One at a time, 13 crystals that contain palladium are calculated with MEAM in LAMMPS until one has an elastic constant C33 of 288.86 GPa, within 7.00 GPa. For each candidate, the mean nearest-neighbour distance is known from earlier calculations:

```
candidate,structure,mean nearest-neighbour distance (Å)
Co5Pd,P4/mmm,2.513
Ni6Pd,R-3,2.499
Cu4Pd,I4/m,2.559
FePd,WC type,2.669
Ni3Pd4,R-3m,2.595
Co6Pd,P-3m1,2.499
Ni2Pd,CdI2 type,2.546
Ni4Pd,R-3m,2.509
Co3Pd2,R-3m,2.559
Ni5Pd3,I4/mmm,2.611
Ni2Pd,P6_3/mmc,2.453
FePd,NiAs type,2.667
Co5Pd3,P-6m2,2.534
```

The choice is guided by earlier results for crystals that contain palladium: where the mean nearest-neighbour distance is larger, values of elastic constant C33 are mostly lower. The first candidate is Ni4Pd, with an elastic constant C33 of 323.02 GPa. This is more than the target, which points toward a larger mean nearest-neighbour distance. Co5Pd3, with 2.534 Å, gives 332.33 GPa. Co5Pd3 does not follow the rule of thumb: its result is further from the target. Other factors besides the mean nearest-neighbour distance play a part, and the search continues. Since the value is above the target, Co3Pd2 is chosen for its larger mean nearest-neighbour distance of 2.559 Å. Its result is 471.58 GPa. The result for Co3Pd2 moved away from the target, against the rule of thumb, so the mean nearest-neighbour distance is not all that counts. The search goes on. Since the value is above the target, the search moves to a crystal with a larger mean nearest-neighbour distance, namely FePd (WC type) (2.669 Å), which gives 201.39 GPa. The last two results, joined by a straight line, suggest a mean nearest-neighbour distance of about 2.633 Å. Among the rest, Ni5Pd3 (2.611 Å) is nearest. It gives 240.93 GPa. Too low. Moving to a smaller mean nearest-neighbour distance, the next candidate is Ni3Pd4 (2.595 Å), which yields 291.48 GPa. This is the crystal that was looked for, and the search ends.